Question: what share of In replaced by Al gives In8Te2Se3S3 (P3m1) a volume per atom of 26.127 Å³, within 0.200 Å³? The runs below use LDA as implemented in CP2K. Runs are available at 0, 12.5, 50, 75 and 100 % and at no other settings.

Run one, at 12.5 %: 27.743 Å³. This is too high. A single run does not tell me the direction, so I add a run at 50 % and get 26.100 Å³. This meets the target within the tolerance, which ends the search after two runs. Between the runs, an interpolation puts the exact value of 26.127 Å³ at about 49.4 %.